The aim was to find the biaxial strain in its plane for which the band gap of GeSnS3 (single layer) equals 1.925 eV within 0.010 eV. All runs used LDA in GPAW. The structures entering these calculations had been optimized with r2SCAN. Calculations are available only at the following settings: 0, +1, +2 and +3 %.

An initial calculation at +1 % yields 2.002 eV. This lies above the target. A second run at +2 %, needed to determine the direction of change, yields 1.918 eV. The tolerance is thus satisfied, and the search terminates after two runs. The exact target of 1.925 eV corresponds, by interpolation between the runs, to about +1.92 %.